For Nb3W3C5 (Cm), we search for the share of Nb replaced by Ta that gives a formation energy of −0.307 eV/atom within 0.001 eV/atom, using PBEsol in VASP. Runs exist only at the following settings: 0, 33.3, 66.7 and 100 %.

Starting at 100 %, the calculation gives −0.298 eV/atom. A value that is too high at the outermost setting leaves only one direction open. The search therefore tries 33.3 % next and obtains −0.315 eV/atom. A straight line through the last two runs reaches the target at about 65 %. The nearest available setting is 66.7 %, which gives −0.307 eV/atom. With this result inside the tolerance, the search is complete.